# CaMn2Sb2 (P-3m1): the pressure required for a given volume per atom

What pressure brings the volume per atom of CaMn2Sb2 (P-3m1) to 22.94 Å³, within 0.10 Å³? This was settled by calculations with PBE, using the unnamed plane-wave code. No runs can be made at settings other than 0, 2, 4 and 6 GPa.

At 0 GPa, the first run gave 25.66 Å³. The run so far gave a value that is too high, and pressure lowers the volume per atom. This points towards 2 GPa, which was run next and gave 24.59 Å³. From a straight line through the last two runs, the target is expected at about 5.1 GPa. The closest available setting is 6 GPa, and it gave 22.92 Å³. This lies within the tolerance, and the search was stopped after three runs.